### Finding the share of Sr replaced by Ca that gives SrTe (rock salt) a set maximum zone-centre vibration frequency

We sought the share of Sr replaced by Ca at which the maximum zone-centre vibration frequency of SrTe (rock salt) reached 147.2 cm⁻¹ to within 2.0 cm⁻¹, using PBEsol calculations in VASP. The search was limited to the settings for which runs were possible, namely 0, 25, 50, 75 and 100 %.

We started at 25 %, which gave 137.2 cm⁻¹.

As the value was too low and the direction unclear, we made a second run at 50 %. The result was 147.1 cm⁻¹.

The value was within the tolerance, which ended the search.